We searched for the pressure that gave Ir (fcc) a mean nearest-neighbour distance of 2.6839 Å, within 0.0020 Å. The calculations used rSCAN in GPAW. Runs were possible only at 0, 5, 10 and 15 GPa.

The search began at 0 GPa, which gave 2.7178 Å. So far the result was too high. It is known that pressure usually brings the atoms closer together. That pointed to 5 GPa as the next setting. The run gave 2.7061 Å. From the last two runs, a straight line gave about 14.5 GPa. We took 15 GPa, the closest available. It gave 2.6848 Å. The result was close enough to the target of 2.6839 Å. The search ended after three runs.

The runs were as follows, in order.

```
pressure (GPa)  mean nearest-neighbour distance (Å)
0                                            2.7178
5                                            2.7061
15                                           2.6848
```